At which share of Rh replaced by Pt does the density of Rh (fcc) reach 15.68 g/cm³, within 0.40 g/cm³? We answer this with PBE calculations in the unnamed plane-wave code. Calculations can be done at 0, 37.5, 62.5, 75 and 100 % only, which sets the resolution of the answer.

Starting from 62.5 %, the calculation returns 17.72 g/cm³. Too high, but a single run does not tell us the direction. At 0 % the result is 12.17 g/cm³.

From the last two runs, a linear estimate gives 40 %. At 37.5 %, the closest available setting, the result is 15.60 g/cm³. The result is close enough to 15.68 g/cm³, and no further runs are needed.